### Determination of the strain along [100] under uniaxial stress that gives TaNbMoP3 (Amm2) a specified uniaxial stress

For TaNbMoP3 (Amm2), the strain along [100] under uniaxial stress is varied until the calculated uniaxial stress equals 3.307 GPa within 0.600 GPa. All runs use PBEsol in VASP 6.6.1. Only the following settings can be evaluated: -2, -1, +1 and +2 %.

The starting point is -1 %. The result there is -3.075 GPa. At this stage the result is too low. It is known that more stretching needs more tensile stress. The search therefore moves to +2 %, where the value is 6.098 GPa.

A straight line through the last two runs reaches the target at about +1.1 %. The nearest available setting is +1 %, which gives 3.055 GPa. This is within the tolerance of the target, and the search ends.